A target density of 2.202 g/cm³, with a tolerance of 0.006 g/cm³, is set for LiCl (rock salt). The required biaxial strain in the (001) plane is located by calculations with PBE+D4 in CP2K 2026.2. Runs are possible only at the following settings: -2, -1, 0, +1 and +2 %.

A first run is made at -1 % and gives 2.172 g/cm³.

The value obtained so far is too low. Since stretching a crystal usually lowers its density, -2 % was run next, and 2.200 g/cm³ was obtained. The result at -2 %, 2.200 g/cm³, is within the tolerance, so -2 % is taken as the answer.